Matching a required elastic constant C44 within a set of crystals that contain copper

Our goal is a crystal with an elastic constant C44 of 35.71 GPa, allowing 4.00 GPa either way. There are 14 crystals that contain copper to choose from, and each calculation, done with LDA in GPAW, covers one of them.

Here is the volume per atom of each candidate, taken from earlier calculations.

| candidate | structure | volume per atom (Å³) |
|---|---|---|
| Cu3PSe4 | P-43m | 19.631 |
| Al2CuIr | P4/mmm | 12.914 |
| Al2NiCu | Heusler | 11.875 |
| NbAlCu2 | Heusler | 13.402 |
| AlCuO2 | R-3m | 9.684 |
| Be2CuAs2 | P-3m1 | 13.736 |
| CuIr | WC type | 12.700 |
| TiInCu2 | Heusler | 14.108 |
| CuBTe2 | I-42d | 20.400 |
| CuCl | zinc blende | 17.745 |
| AlCu3 | Fm-3m | 11.654 |
| LaCu2 | P6/mmm | 19.182 |
| TaGaCu2 | Heusler | 13.321 |
| NiCu2Ag | P4/mmm | 11.980 |

Among crystals that contain copper, a larger volume per atom has mostly gone with a lower elastic constant C44 in earlier results, which tells us where to look.

We start with CuIr, which gives 66.59 GPa. That's above the target. Next is TiInCu2, whose volume per atom is larger at 14.108 Å³, and it gives 97.71 GPa. The result for TiInCu2 moved away from the target, against the rule of thumb. So the volume per atom is not all that counts here. Since the result exceeds the target, the next candidate has a larger volume per atom. This is Cu3PSe4 (19.631 Å³), which gives 34.47 GPa. So this crystal is the one we were looking for.